This search looks among 8 crystals with the Heusler structure for one with a minimum optical phonon frequency of 139.7 cm⁻¹, within 4.0 cm⁻¹. Candidates are calculated one by one with PBEsol in CP2K. Earlier calculations report the volume per atom for all candidates. The values are collected in the following table.

```
candidate  volume per atom (Å³)
HfAu2Sn                    19.7
AgAuPb2                    23.9
Ni2AuSn                    14.6
LiCdPd2                    15.2
HfGaNi2                    13.5
V2FeMo                     12.7
AlRu2W                     14.0
TiTaMo2                    15.9
```

Earlier results for crystals with the Heusler structure show a trend. Those with a larger volume per atom mostly have a lower minimum optical phonon frequency. We use this to guide the choice. The search begins with LiCdPd2. Its minimum optical phonon frequency is 130.6 cm⁻¹. Since the value is too low, we move to a smaller volume per atom. The candidate is AlRu2W (14.0 Å³), which gives 150.2 cm⁻¹. The last two results, on a straight line, put the target near 14.6 Å³ in volume per atom. The nearest remaining candidate, Ni2AuSn (14.6 Å³), gives 134.9 cm⁻¹. The search is complete, and it found nothing. Following the search rule, the wanted crystal should have a volume per atom from 14.0 Å³ to 14.6 Å³. Not one of the untried candidates lies in this span. Over three runs, the closest value was 134.9 cm⁻¹, for Ni2AuSn.